# The lattice parameter a of WSeS (single layer) as a function of share of W replaced by Mo

This brief looks for the share of W replaced by Mo at which WSeS (single layer) has a lattice parameter a of 3.27 Å, to within 0.01 Å. The calculations use GFN1-xTB and are run with tblite. For reference, the available settings are 0, 33.3, 66.7 and 100 %, and no others.

We begin at 100 %, which gives 3.32 Å. A value above the target at the outermost setting leaves settings on one side only. The next, 66.7 %, yields 3.29 Å. A straight line through the last two runs reaches the target at about 44 %. The nearest available setting is 33.3 %, which gives 3.27 Å. The value is now close enough to 3.27 Å, and the search ends after three runs.